### A target Debye temperature among crystals that contain nickel

Which of 11 crystals that contain nickel has a Debye temperature of 325.84 K, within 6.00 K? The Debye temperature is calculated with EAM in LAMMPS 22 Jul 2025, one candidate at a time.

The candidates and their known mean atomic masses are as follows.

```json
[
  {"candidate": "Co2Ni3Cu3", "structure": "P-4m2", "mean atomic mass (u)": 60.6},
  {"candidate": "Fe2Co5NiPt8", "structure": "I-42m", "mean atomic mass (u)": 126.6},
  {"candidate": "CoNi2Pt", "structure": "Cmmm", "mean atomic mass (u)": 92.8},
  {"candidate": "Fe5Ni4AgPt2", "structure": "Pmm2", "mean atomic mass (u)": 84.3},
  {"candidate": "Fe4Co3Ni", "structure": "Im-3m", "mean atomic mass (u)": 57.4},
  {"candidate": "NiCu", "structure": "P4/mmm", "mean atomic mass (u)": 61.1},
  {"candidate": "Co2Ni3Cu", "structure": "Cm", "mean atomic mass (u)": 59.6},
  {"candidate": "Fe3Ni2Pd", "structure": "C2/m", "mean atomic mass (u)": 65.2},
  {"candidate": "Ni4PdPt2", "structure": "R3m", "mean atomic mass (u)": 104.5},
  {"candidate": "Fe4Ni5Pt", "structure": "P2/m", "mean atomic mass (u)": 71.2},
  {"candidate": "Ni2PdPt2", "structure": "Cm", "mean atomic mass (u)": 122.8}
]
```

Earlier results for crystals that contain nickel show that those with a higher mean atomic mass mostly have a lower Debye temperature. This guides the choice of the next candidate.

The first candidate is Co2Ni3Cu3. Its Debye temperature comes out as 421.66 K.

Too high. The search moves to a higher mean atomic mass and takes CoNi2Pt (92.8 u). Its result is 323.10 K.

This crystal is the one that was looked for, and the search ends after two runs.